Which of 11 crystals that contain chlorine has a band gap of 4.1 eV, within 0.2 eV? The band gap is calculated for one candidate at a time with r2SCAN in the unnamed code.

Each candidate is listed below together with its known mean atomic mass.

```
candidate         structure  mean atomic mass (u)
TlCl              CsCl type                 119.9
CaCl2                  Pnnm                  37.0
H7ClO3                   Cc                   8.2
CuCl            zinc blende                  49.5
AlCl3                  C2/m                  33.3
KSrCl3     cubic perovskite                  46.6
CaCl2                rutile                  37.0
CdCl2                  R-3m                  61.1
WCl6                    R-3                  56.6
AgWCl3     cubic perovskite                  79.6
MnCl3             ReO3 type                  40.3
```

For crystals that contain chlorine, previous results indicate that the band gap is mostly smaller where the mean atomic mass is higher. The choice of candidates is guided accordingly.

Calculation begins with AgWCl3, which gives 0.0 eV.

The result is too low, so a crystal with a lower mean atomic mass is taken next: AlCl3, with a mean atomic mass of 33.3 u. It gives 5.9 eV.

A linear estimate places the target at a mean atomic mass of about 47.4 u. The closest remaining choice, KSrCl3 with 46.6 u, returns 5.2 eV.

The straight line through the two most recent results reaches the target near a mean atomic mass of 67.5 u. CdCl2, with 61.1 u, is the closest candidate left. Its result is 4.0 eV.

This is the crystal that was sought, and the search ends here.